I looked for a crystal among 8 point defects in crystals that contain oxygen whose change in volume per atom is 4.4 %, allowing 0.2 % either way, using PBEsol in GPAW on one candidate at a time. For reference, here is the distance to the site's neighbours of every candidate from earlier calculations.

```
candidate  crystal structure                      defect  mean distance to neighbours (Å)
BaSnO2                  P4mm                      25% In                           2.2415
Na14Mn2O9                P-3   H-doped, cell of 25 atoms                           2.6312
CsCuO                   Cmcm  Pb-doped, cell of 36 atoms                           2.2455
Si2GeSnO8               Immm  Ta-doped, cell of 48 atoms                           1.9883
Sc2O3                   R-3c                      25% Sn                           2.2521
Sr2HfRuO6               I4/m                     16.7% N                           1.9757
ScAlO3                   R3c                    12.5% Pb                           2.2621
LaLuO3                  Pnma                    8.33% Cl                           2.7426
```

Among point defects in crystals that contain oxygen, a larger distance to the site's neighbours has mostly gone with a larger change in volume per atom in earlier results, so I let that guide which candidate to try.

The first run, on Pb-doped CsCuO, gives 2.4 %. The value falls short, so the next candidate is H-doped Na14Mn2O9, with the larger distance to the site's neighbours of 2.6312 Å. I get 4.4 %. This is the crystal I was looking for.